We determine the strain along [1-100] under uniaxial stress at which the band gap of Al4C3 (R-3m) reaches 0.8 eV to within 0.1 eV, using optB88-vdW calculations performed with VASP 6.6.1. Runs could be performed exclusively at -4.5, -3, -1.5 and 0 %, and no intermediate settings were considered.

An initial calculation at 0 % yields 1.5 eV.

A result that is too high at the outermost setting leaves only one direction open. The subsequent run therefore used -1.5 %, for which the value was 1.3 eV.

A linear estimate from the last two runs gives about -5.3 %. The nearest setting that can be used is -4.5 %, yielding 0.8 eV.

The result agrees with the target of 0.8 eV within the tolerance, which concludes the search.